# Finding the strain along [001] under uniaxial stress that gives Tl2CdGeTe4 (I-42m) a chosen uniaxial stress

At which strain along [001] under uniaxial stress does the uniaxial stress of Tl2CdGeTe4 (I-42m) reach 0.963 GPa, within 0.090 GPa? Calculations with PBEsol in GPAW 26.7.0 answer this. The choice is limited to -2, -1, +1 and +2 %, since these are the only settings at which runs can be made.

Starting at -2 %, the calculation gives -0.944 GPa. Here the value is too low, and more stretching needs more tensile stress. This points to -1 % as the next setting, which yields -0.468 GPa. Following a straight line through the last two runs, the target lies near +2.0 %. The next run uses +2 %, the nearest setting, and gives 0.907 GPa. This is close enough to the target to fall within the tolerance, and the search finishes with three runs.

Below, the same runs are summarized in a single table, ordered as they were carried out.

| strain (%) | uniaxial stress (GPa) |
|---|---|
| -2 | -0.944 |
| -1 | -0.468 |
| 2 | 0.907 |